What biaxial strain in the (0001) plane gives Ga4Se3S (R3m) the in-plane stress we are after

The aim was an in-plane stress of -0.766 GPa for Ga4Se3S (R3m), within 0.200 GPa, by adjusting the biaxial strain in the (0001) plane. All runs were BLYP+D3(BJ) calculations in SIESTA. We can run at -1.6, -0.8, +0.8 and +1.6 %, but not at anything in between or beyond those.

The first run, at +1.6 %, gave 1.673 GPa. So far the value had come out too high. As more stretching needs more tensile stress, the sensible next step was -0.8 %, and that run gave -0.812 GPa. That falls within the tolerance, so no further runs were needed. Interpolating between the runs, exactly -0.766 GPa would be reached at about -0.756 %.